**Matching a required bulk modulus within crystals of space group C2**

I am looking for a crystal among 11 crystals of space group C2 whose bulk modulus is 126 GPa, give or take 6 GPa. Each candidate is calculated separately with PET-OMAD-S in UPET 0.3.1. I collected the volume per atom of the candidates from earlier calculations in the following table.

<table>
<tr><th>candidate</th><th>volume per atom (Å³)</th></tr>
<tr><td>In2B2SbAs2P</td><td>20.1</td></tr>
<tr><td>Si8Ge2SnC</td><td>19.4</td></tr>
<tr><td>Hg6TeSe3S2</td><td>28.5</td></tr>
<tr><td>Ti2TaNbMo2Si12</td><td>13.8</td></tr>
<tr><td>CsRbZrI3Br3</td><td>38.4</td></tr>
<tr><td>ScInN2</td><td>11.9</td></tr>
<tr><td>Cd4P6ICl</td><td>22.7</td></tr>
<tr><td>TaNb2P3</td><td>15.5</td></tr>
<tr><td>AlIn3Hg2Se8</td><td>27.7</td></tr>
<tr><td>TaNb3P4</td><td>15.5</td></tr>
<tr><td>HfTiSi2Ge2</td><td>15.7</td></tr>
</table>

Earlier results for crystals of space group C2 show that those with a larger volume per atom mostly have a lower bulk modulus. This relation guides the choice among the candidates. Starting with In2B2SbAs2P, I obtain a bulk modulus of 84 GPa. Below the target, so next comes TaNb3P4, whose volume per atom is smaller at 15.5 Å³. It gives 183 GPa. A straight line through the last two results puts the target at a volume per atom of about 18.1 Å³. Of the remaining candidates, Si8Ge2SnC comes nearest (19.4 Å³), and it gives 90 GPa. From the last two runs, a straight line reaches the target at a volume per atom of about 17.9 Å³. I took HfTiSi2Ge2 (15.7 Å³), the nearest one left, and got 125 GPa. That is within tolerance of the target, so this is the crystal the search was for.